# Tuning the band gap of GaInO3 (R3c) by biaxial strain in the (0001) plane

At what biaxial strain in the (0001) plane does GaInO3 (R3c) have a band gap of 2.2 eV, to within 0.1 eV? I find out with calculations in GPAW 26.7.0, using r2SCAN. Before these calculations I relaxed the crystal structures with a different method, PBE. For this question I am restricted to runs at -1.5, 0, +1.5 and +3 %.

At 0 % the result is 2.0 eV. This lies too low, but from one point I cannot tell which way the setting should move. A second run at +3 % gives 1.6 eV. A straight line through the last two runs reaches the target at about -1.5 %. The nearest setting available is -1.5 %, which gives 2.2 eV. With this value inside the tolerance, the search is complete after three runs.